Which of 12 crystals with the zinc-blende structure has a shear modulus of 8.92 GPa, within 0.50 GPa, was determined by calculating the shear modulus of the candidates one by one with CHGNet 0.3.0 in the chgnet package. The following table lists the candidates together with their mean nearest-neighbour distance, taken from earlier calculations.

| candidate | mean nearest-neighbour distance (Å) |
|---|---|
| CdTe | 2.87 |
| ZnS | 2.36 |
| CdS | 2.57 |
| AlAs | 2.48 |
| TlAs | 2.74 |
| CdSe | 2.69 |
| InAs | 2.68 |
| MgTe | 2.82 |
| BAs | 2.10 |
| InP | 2.58 |
| GaSb | 2.69 |
| SiSn | 2.62 |

Earlier results for crystals with the zinc-blende structure show that those with a larger mean nearest-neighbour distance mostly have a lower shear modulus. This trend was used to guide the choice of candidates. The search was started with CdTe, giving 2.33 GPa. This result is too low, so a crystal with a smaller mean nearest-neighbour distance was chosen next: SiSn, whose mean nearest-neighbour distance is 2.62 Å. It gave 12.79 GPa. Since the value exceeded the target, TlAs, with a larger mean nearest-neighbour distance of 2.74 Å, was calculated next, yielding 2.39 GPa. According to a linear estimate, the target corresponded to a mean nearest-neighbour distance of about 2.66 Å. The next candidate was InAs (2.68 Å), which gave 8.89 GPa. Since this result lies within the tolerance, the search was concluded with this crystal.